### Selection by volume per atom from crystals that contain gold

Among 10 crystals that contain gold, which one has a volume per atom of 11.5 Å³ to within 0.1 Å³? I find out by calculating candidates one by one with SevenNet-l3i5, in SevenNet 0.13.0. The mean atomic mass of each candidate is already known and is listed below.

```
candidate	structure	mean atomic mass (u)
GaAuSO	P3m1	79
V6FeAu	Pm-3	70
AuPt	R-3m	196
TiAu2	I4/mmm	147
InCoAu	P6_3/mmc	124
Al4Ag3AuO8	Imm2	47
Sr2Au3Sb3O8	R32	79
Ni2AuSn	Ama2	108
TiAu	P4/nmm	122
Zn4Cu2AuPt	Pmmm	98
```

For crystals that contain gold, earlier results show that a larger volume per atom mostly comes with a higher mean atomic mass. This guides my choice among the candidates.

A first calculation, for V6FeAu, gives a volume per atom of 13.6 Å³. That is too high, so I turn to a crystal with a lower mean atomic mass: Al4Ag3AuO8, whose mean atomic mass is 47 u. It gives 11.5 Å³. This crystal meets the target of 11.5 Å³, so the search ends here.